### Identifying a crystal with a specified electron affinity among sheets that contain sulfur

We looked for an electron affinity of 4.8 eV, within 0.1 eV, among 13 sheets that contain sulfur. One candidate at a time was calculated with PBE+D3(BJ) in the unnamed plane-wave code.

The band gap of each candidate is known from earlier calculations and is listed below.

```
candidate           form  band gap (eV)
Au2SO4          4 layers            1.1
Zr3HfS8         2 layers            1.0
WMo2S6      single layer            1.7
MoSeS       single layer            1.6
PtS2            3 layers            0.6
Nb2SeS3Br4      2 layers            1.2
ZrHfSn2S8   single layer            1.3
WMoSe2S2        5 layers            0.9
Sb2S3           3 layers            1.2
ZrHf2Te2S4      2 layers            0.3
InS             4 layers            1.1
ZrHf2Se4S2      2 layers            0.4
MoS2        single layer            1.8
```

Among sheets that contain sulfur, a larger band gap mostly goes with a smaller electron affinity, according to earlier results. We use this to guide the search.

The first candidate was ZrHf2Te2S4, with an electron affinity of 5.1 eV.

The value was too high. The next candidate, PtS2, has a larger band gap of 0.6 eV, and it gave 4.8 eV.

It is therefore the crystal that was looked for. The search required two runs.